# Tuning of PtMo3 (Pm-3n) toward a target mean nearest-neighbour distance by means of the strain along [111] under uniaxial stress

For PtMo3 (Pm-3n), the strain along [111] under uniaxial stress is sought at which a mean nearest-neighbour distance of 2.5830 Å is obtained, with a tolerance of 0.0007 Å. All runs were carried out with EAM in LAMMPS. The set of settings for which runs are possible is limited to -2.4, -1.6, -0.8 and 0 %.

A first run at 0 % gives 2.5961 Å. The last value was found to be too high. This points to the side of -1.6 %, because stretching a crystal usually moves its atoms apart, and a value of 2.5872 Å was obtained with that setting.

A straight line through the last two results reaches the target at about -2.36 %. The nearest available setting, -2.4 %, gives 2.5829 Å. Since the deviation from 2.5830 Å is within the tolerance, this setting was accepted and the search was terminated after three runs.